### Finding the biaxial strain in the (001) plane that gives Ge2BiSb3Te8 (Pm) a target mean nearest-neighbour distance

We look for the biaxial strain in the (001) plane that brings the mean nearest-neighbour distance of Ge2BiSb3Te8 (Pm) to 2.9720 Å, with a tolerance of 0.0020 Å. Each run uses rev-vdW-DF2 in VASP. You can run the calculation only at -2.4, -1.6, -0.8 and 0 %.

You start at 0 % and obtain 2.9962 Å.

So far the result is too high. We know that stretching a crystal usually moves its atoms apart. This tells us which side to search, and the next run uses -1.6 %, which gives 2.9782 Å.

The last two runs, joined by a straight line, suggest about -2.15 %. The closest available choice is -2.4 %, and it yields 2.9677 Å.

None of the available settings works. The results for -2.4 % and -1.6 % enclose the target of 2.9720 Å, and both lie outside the tolerance. Of the two, -2.4 % comes closest with 2.9677 Å. A linear estimate places the target at about -2.07 %.